# Selecting among crystals of space group P-3m1 by mean nearest-neighbour distance

The aim is to find, among 10 crystals of space group P-3m1, a crystal whose mean nearest-neighbour distance comes to 2.359 Å within 0.030 Å. The mean nearest-neighbour distance of one candidate at a time is calculated with r2SCAN+rVV10 in the unnamed plane-wave code. For every candidate, the mean atomic mass is known in advance and is listed in the following table.

```json
[
  {"candidate": "CdH2O2", "mean atomic mass (u)": 29.28},
  {"candidate": "YSc2N3", "mean atomic mass (u)": 36.81},
  {"candidate": "ScAlCu2O4", "mean atomic mass (u)": 32.88},
  {"candidate": "AlNi2", "mean atomic mass (u)": 48.12},
  {"candidate": "Al3Ru2", "mean atomic mass (u)": 56.62},
  {"candidate": "Zn2PbSe2S", "mean atomic mass (u)": 87.99},
  {"candidate": "Hf3SnS8", "mean atomic mass (u)": 75.89},
  {"candidate": "InBP2", "mean atomic mass (u)": 46.89},
  {"candidate": "YIn2N3", "mean atomic mass (u)": 60.09},
  {"candidate": "Nb3SnPb2O9", "mean atomic mass (u)": 63.72}
]
```

Since earlier results for crystals of space group P-3m1 show that those with a higher mean atomic mass mostly also have a larger mean nearest-neighbour distance, the mean atomic mass served as a guide in choosing the next candidate.

1. Calculating Al3Ru2 first yields a mean nearest-neighbour distance of 2.491 Å.
2. The result is too high. A crystal with a lower mean atomic mass is chosen next, namely InBP2, with 46.89 u, and the calculation gives 2.360 Å.

With this the search ended, since this crystal meets the target of 2.359 Å, after two runs in total.